**Ga2AsP (P-4m2): mean nearest-neighbour distance as a function of biaxial strain in the (001) plane**

The aim was to find the biaxial strain in the (001) plane at which the mean nearest-neighbour distance of Ga2AsP (P-4m2) reached 2.4324 Å, within 0.0010 Å. This was determined by calculations with PBEsol in GPAW 26.7.0. Runs were possible only at the following settings: 0, +1, +2 and +3 %.

Starting at 0 %, the calculation gave a value of 2.4055 Å.

The current value was too low, and because stretching a crystal usually moves its atoms apart, the search turned to the side this implied. At +2 % the result was 2.4234 Å.

A linear estimate put the target at approximately +3.0 %. The closest setting that could be used was +3 %, where the result was 2.4324 Å.

The value was within the tolerance, so the search concluded after three runs.

Every run mentioned above appears in the following table, arranged in the order of execution.

| strain (%) | mean nearest-neighbour distance (Å) |
|---|---|
| 0 | 2.4055 |
| 2 | 2.4234 |
| 3 | 2.4324 |